## Screening crystals of three elements for a target formation energy

I want to find which of the 13 crystals of three elements reaches a formation energy of −0.6032 eV/atom, within 0.1000 eV/atom. To answer this I calculate one candidate at a time with PBE in VASP.

For each candidate, the mean nearest-neighbour distance is known from earlier calculations:

| candidate | structure | mean nearest-neighbour distance (Å) |
|---|---|---|
| CoNiCu2 | P3m1 | 2.48 |
| Si3SnS8 | C2 | 2.17 |
| CoNi2Ru | F-43m | 2.50 |
| MnNiSb2 | P-3m1 | 2.66 |
| LiFeF4 | Cmmm | 1.96 |
| MgCO3 | R-3c | 1.46 |
| Pd4SiGe | C2/m | 2.52 |
| AlSb4P5 | R3m | 2.54 |
| Al8As3P5 | Pm | 2.40 |
| Y2ZnPt | P4/mmm | 3.04 |
| Al12CuPt3 | Im-3m | 2.76 |
| LuScO3 | R32 | 2.14 |
| MgHfZn4 | F-43m | 2.74 |

Among crystals of three elements, a larger mean nearest-neighbour distance has mostly gone with a higher formation energy in earlier results, so I chose the next candidate on that basis.

For CoNiCu2, the first candidate, I get 0.0530 eV/atom. Since the result is above the target, I picked a crystal with a smaller mean nearest-neighbour distance: Si3SnS8, at 2.17 Å. It gives −0.5544 eV/atom. That is within tolerance of the target, so this is the crystal the search was for.